## The density as a selection criterion for crystals of space group R-3m

Target: a density of 4.340 g/cm³, within 0.300 g/cm³, among 11 crystals of space group R-3m. Method: HSE06 in the unnamed code, one candidate per run. Known values of the mean atomic mass for the candidates are as follows.

| candidate | mean atomic mass (u) |
|---|---|
| In4C3 | 70.8 |
| GaIn4N5 | 59.9 |
| Lu3N2 | 110.6 |
| AlFeAu2O4 | 67.6 |
| Hf2GaC | 109.7 |
| BaCoF6 | 38.8 |
| RePbF6 | 63.4 |
| MgSn2As2 | 82.3 |
| Sn4C3O | 65.9 |
| AlCuS2 | 38.7 |
| YHfN2 | 73.9 |

Among crystals of space group R-3m, a higher mean atomic mass has mostly gone together with a higher density in earlier results. The search uses this as a guide. The first candidate is AlCuS2, with a density of 3.445 g/cm³. Since the value is too low, the next crystal should have a higher mean atomic mass. The choice is BaCoF6, at 38.8 u, and it yields 4.505 g/cm³. This crystal is the one that was looked for, so the search ends here.